## The biaxial strain in the (010) plane at which Na2CO3 (C2/m) reaches the wanted band gap

We looked for the biaxial strain in the (010) plane that brings the band gap of Na2CO3 (C2/m) to 5.952 eV, with a tolerance of 0.010 eV, using HSE06@PBE in GPAW. All crystal structures come from an earlier relaxation with r2SCAN. The runs were limited to -1, 0, +1 and +2 %, so no other settings were available to us.

We started at 0 % and got 6.054 eV.

This is too high, and one run cannot tell us which way to go, so we tried +1 % next. It gives 5.957 eV.

This meets the target of 5.952 eV within the tolerance, which ends the search.